For CdS (wurtzite), the task is to locate the thickness of a film with (10-10) faces that gives an ionisation energy of 6.950 eV, with a tolerance of 0.002 eV. The runs are done with PBE0@PBE in GPAW. The crystal structures used here had been relaxed beforehand with PBEsol. The calculations can only be run at the following settings: 3.6, 7.2, 10.7 and 14.3 Å.

Our first run is at 10.7 Å. It gives 6.953 eV. This value lies above the target. One run alone does not tell us in which direction to go, so we try 7.2 Å next and obtain 6.949 eV. This agrees with the target within the tolerance, which concludes the search.